Which of 11 films that contain mercury has an ionisation energy of 5.478 eV, within 0.020 eV? The ionisation energy is calculated for one candidate at a time with PBE in VASP 6.6.1.

Before choosing, we collect what is already known. Earlier calculations provide the mean nearest-neighbour distance for each candidate:

| candidate | crystal structure | film | mean nearest-neighbour distance (Å) |
|---|---|---|---|
| CdHgTeSe(11-20) | R3m | 9.1 Å | 2.6990 |
| Hg2TeSe(11-20) | R3m | 9.1 Å | 2.6891 |
| HgSe(110) | zinc blende | 11.1 Å | 2.6623 |
| MgZn2HgO4(11-20) | P3m1 | 8.4 Å | 1.9766 |
| Mg2CdHgTe4(010) | Cm | 11.7 Å | 2.7977 |
| Hg3TeSeS(11-20) | P3m1 | 4.5 Å | 2.5999 |
| ZnHgTeSe(11-20) | R3m | 6.6 Å | 2.5755 |
| Cd2HgTe3(100) | I-4m2 | 9.4 Å | 2.8173 |
| Hg2PBr(11-20) | R3m | 8.7 Å | 2.4881 |
| Mg2ZnHgTe4(11-20) | R3m | 4.6 Å | 2.7008 |
| HgTe(10-10) | P3_121 | 5.5 Å | 2.8946 |

Among films that contain mercury, a larger mean nearest-neighbour distance mostly goes with a lower ionisation energy, as earlier results show. We use this to choose among the candidates.

Starting with Cd2HgTe3(100), we obtain 5.193 eV. To raise the result, we choose a smaller mean nearest-neighbour distance. The candidate ZnHgTeSe(11-20) (2.5755 Å) gives 5.313 eV. This is too low, so the next candidate should have a smaller mean nearest-neighbour distance. We take Hg2PBr(11-20), whose mean nearest-neighbour distance is 2.4881 Å. It gives 5.427 eV. Too low. Following the rule of thumb, we pick MgZn2HgO4(11-20), with a smaller mean nearest-neighbour distance of 1.9766 Å. The result is 5.655 eV. No crystal was found. To see why the search stops, compare two facts. First, the results so far and the search rule require a mean nearest-neighbour distance between 1.9766 Å and 2.4881 Å. Second, none of the candidates not yet tried lies in that range. The result nearest to the range was 5.427 eV, for Hg2PBr(11-20).